## Tuning the volume per atom of AlGa2N3 (P3m1) by pressure

At which pressure does the volume per atom of AlGa2N3 (P3m1) come to 10.32 Å³, within 0.04 Å³? We answer this with CHGNet 0.3.0+D3(BJ) calculations in the chgnet package. Runs are available at 0, 4, 8, 12 and 16 GPa and at no other setting.

Our first run uses 0 GPa and returns 11.10 Å³. It is known that pressure lowers the volume per atom. As the present result is too high, the search continues with 8 GPa and finds 10.66 Å³. Drawing a straight line through the last two results places the target near 14.2 GPa. We take 16 GPa, the nearest setting we can use, and obtain 10.32 Å³. This falls inside the tolerance, and no further run is needed.